**Crystals of three elements screened for a given formation energy**

We searched 13 crystals of three elements for one with a formation energy of −2.18 eV/atom, within 0.10 eV/atom, calculating the formation energy of each candidate in turn with PBE in Quantum ESPRESSO. Before the search began, we collected the volume per atom of each candidate from earlier calculations, as shown in the table.

```
candidate           volume per atom (Å³)
Si2GeO6 (C222)                     14.85
InAuP2 (P-4m2)                     23.14
Nb5VN6 (P-6m2)                     10.39
Ba3GeO5 (I4/mcm)                   17.92
In3Sb2N (I-4m2)                    28.21
Y2Be3As4 (P-6m2)                   21.95
ScAlN2 (P4/mmm)                    10.18
Li2MgPb (P6_3/mmc)                 22.89
Hg3SeS2 (P3m1)                     28.20
Al3GaO6 (Cm)                        9.88
ScAsO4 (I4_1/amd)                  12.05
HfV2O6 (C222)                      20.71
HgPbTe2 (P3m1)                     42.37
```

For crystals of three elements, earlier results had shown that the volume per atom and the formation energy mostly rose together, with a larger volume per atom giving a higher formation energy. We relied on this when choosing.

1. The search began with Y2Be3As4. Its formation energy was calculated as −0.53 eV/atom.
2. The result was above the target, and we moved to a smaller volume per atom with Al3GaO6 (9.88 Å³), which gave −2.67 eV/atom.
3. A linear estimate based on the last two results gave a volume per atom of about 12.64 Å³. ScAsO4, with 12.05 Å³, came nearest of the candidates left and gave −2.17 eV/atom.

This crystal met the requirement, and no further candidates were checked.